# The biaxial strain in the (001) plane at which Si3GeSn2N8 (Pm) reaches a target band gap

The task is to set the biaxial strain in the (001) plane so that the band gap of Si3GeSn2N8 (Pm) is 1.597 eV, give or take 0.020 eV. We use PBEsol calculations in VASP 6.6.1. Only the following settings are possible for the runs: 0, +1.2, +2.4 and +3.6 %.

We begin with a run at 0 %. It gives 1.917 eV. The search started at one end of the range, and the result was too high. That leaves only the settings on one side. I chose +2.4 % for the next run. The result was 1.754 eV. The last step went the right way, but not far enough. So we go further, to +3.6 %. This gives 1.605 eV. That is close enough to the target of 1.597 eV. The search stops here.